Task: find the biaxial strain in its plane at which the film height of WS2 (single layer) reaches 3.050 Å, within 0.005 Å. We answer this with LDA calculations in GPAW. The available settings are -1.5, 0, +1.5 and +3 %. No other values can be used.

At 0 %, the first run gives 3.118 Å. The result is above the target. To find the direction, we run at +3 %. This gives 3.051 Å. This lies within the tolerance. The search took two runs.